Which biaxial strain in the (001) plane gives BaCu2SnSe4 (Ama2) a volume per atom of 26.59 Å³, within 0.05 Å³? This is found by calculation, with MACE-MPA-0 in MACE 0.3.16. The available settings are -3, -2, -1 and 0 %, and no others.

Starting at 0 %, the value comes out at 27.35 Å³. The value so far is too high. Since stretching a crystal usually gives it more volume, the next setting is −2 %, on the side this points to. It gives 26.62 Å³. That is within the tolerance, so the search ends here.